# Finding the share of As replaced by P that gives Al2SbAs (R3m) the wanted lattice parameter a

At which share of As replaced by P does the lattice parameter a of Al2SbAs (R3m) reach 7.2711 Å, within 0.0100 Å? We answer this with SevenNet-l3i5 calculations in SevenNet 0.13.0. Only 0, 33.3, 66.7 and 100 % are available as settings for the runs.

At 100 %, the first calculation yields 7.1467 Å. We begin at the edge of the range and get a value that is too low. This leaves one direction open, so we continue with 66.7 % and obtain 7.2104 Å.

Fitting a straight line to the last two runs puts the target near 35 %. We take 33.3 %, the closest setting, which yields 7.2752 Å. That is close enough to the target of 7.2711 Å, and the search ends.